## Solution: choosing among crystals that contain carbon by density of states near the Fermi level

Here the candidates are 8 crystals that contain carbon, and the target is a density of states near the Fermi level of 0.209 states/eV per atom within 0.020 states/eV per atom. We compute it with PBE+D3(BJ) in the unnamed code for one crystal at a time.

Before starting, it helps to collect what earlier calculations tell us about the volume per atom of each candidate:

\begin{tabular}{lr}
\hline
candidate & volume per atom (Å³) \\
\hline
SiC3 (Pmm2) & 11.59 \\
TiSnPbC (Pmm2) & 21.72 \\
HfSnPbC (Pmm2) & 23.21 \\
Ge3PbC4 (P3m1) & 16.09 \\
Ge3SnC4 (P3m1) & 15.82 \\
VSnPbC (Pmm2) & 21.36 \\
KC3 (I4/mcm) & 28.55 \\
ZnSiCS (R3m) & 15.41 \\
\hline
\end{tabular}

Previous results for crystals that contain carbon indicate that the density of states near the Fermi level is mostly higher when the volume per atom is larger. That helps us choose among the candidates.

Starting with KC3, we find a density of states near the Fermi level of 2.548 states/eV per atom. That is too high, so the next candidate has a smaller volume per atom: SiC3, with 11.59 Å³. It gives 0.054 states/eV per atom. As the value falls short of the target, the next candidate is chosen with a larger volume per atom. This is ZnSiCS (15.41 Å³), which yields 0.222 states/eV per atom. With 0.222 states/eV per atom, ZnSiCS is close enough to 0.209 states/eV per atom. The search took three runs.